The question considered here is which of 9 crystals of space group C2/c that contain oxygen has a band gap of 2.37 eV, within 0.10 eV. The band gap is calculated for one candidate at a time with LDA in GPAW 26.7.0. All structures used here were first relaxed with PBE.

As a guide, the table below gives the mean atomic mass, which is known for every candidate:

| candidate | mean atomic mass (u) |
|---|---|
| YTaO4 | 55.64 |
| NaSbO2 | 44.19 |
| NaGaSi2O6 | 24.49 |
| Si2SnO6 | 30.10 |
| NaBiO2 | 65.99 |
| Sc2Ge2O7 | 31.56 |
| Ga2Ge2O7 | 36.06 |
| Al2Ge2O7 | 28.29 |
| MgGeO3 | 28.99 |

The choice follows a trend seen in earlier results for crystals of space group C2/c that contain oxygen, in which a higher mean atomic mass mostly goes with a smaller band gap.

NaSbO2 is calculated first and gives 1.43 eV.

This is too low, so a crystal with a lower mean atomic mass is taken next: Sc2Ge2O7, whose mean atomic mass is 31.56 u. It gives 4.04 eV.

A straight line through the last two results places the target at a mean atomic mass of about 39.64 u. Of the remaining candidates, Ga2Ge2O7 comes nearest (36.06 u), and it gives 2.36 eV.

The calculation for Ga2Ge2O7 gives 2.36 eV, which satisfies the target of 2.37 eV. In all, three runs were made.